Which of the crystals of three elements meets the formation energy requirement

Goal: pick, from 10 crystals of three elements, a crystal with a formation energy of -0.1656 eV/atom within 0.0200 eV/atom. The formation energy comes from LDA runs in CP2K, one candidate at a time.

The following table gives the mean atomic mass of every candidate.

| candidate | structure | mean atomic mass (u) |
|---|---|---|
| NaYBi6 | P4/mmm | 170.7 |
| Ge4Te3Se | C2/m | 94.0 |
| In2CuS4 | spinel | 60.2 |
| Ga2TeSe | P-6m2 | 86.5 |
| GeSb4Te4 | P-3m1 | 118.9 |
| VTeSe | P-3m1 | 85.8 |
| SiPbAs2 | R3m | 96.3 |
| GaAlAs2 | Cm | 61.6 |
| In5Sb2As3 | C2 | 104.2 |
| ZnCdSe4 | P2_1/c | 82.3 |

For crystals of three elements, earlier results link a higher mean atomic mass to a higher formation energy in most cases, and the search follows this trend.

First, In2CuS4 yields -0.5783 eV/atom. To raise the value, we pick a crystal with a higher mean atomic mass, In5Sb2As3 at 104.2 u. It gives -0.1619 eV/atom. The result lies within the tolerance, so this is the crystal we look for, found after two runs.